At what thickness of a film with (100) faces does the ionisation energy of GeO2 (rutile) reach 8.324 eV, within 0.010 eV? To be settled by revPBE calculations in GPAW 26.7.0. Structures were relaxed beforehand with PBE. Calculations are limited to the settings 6.7, 11.2, 15.6 and 20.1 Å.

Began at 20.1 Å and got 8.080 eV. A value below the target at the end of the range leaves only one direction open. The run with 11.2 Å comes next and gives 8.165 eV.

Moving on in the same direction to 6.7 Å, since the last step fell short, gives 8.321 eV. This is close enough to 8.324 eV, so the search ends here, after three runs.